Which strain along [0001] under uniaxial stress gives Al3Sb2As (P3m1) a mean nearest-neighbour distance of 2.5545 Å? We accept any result within 0.0020 Å. To find out, we run PET-OMAD-S calculations in UPET. Only the following settings can be chosen for a run: -3, -1.5, 0, +1.5 and +3 %.

At 0 %, the first calculation yields 2.5615 Å. The current value is too high. Here the physics helps, since stretching a crystal usually moves its atoms apart. The next setting is therefore -1.5 %. It gives 2.5534 Å. The result is close enough to the target of 2.5545 Å. We can stop the search now. We can also estimate the exact setting. Interpolating between the runs, exactly 2.5545 Å is reached at about -1.30 %.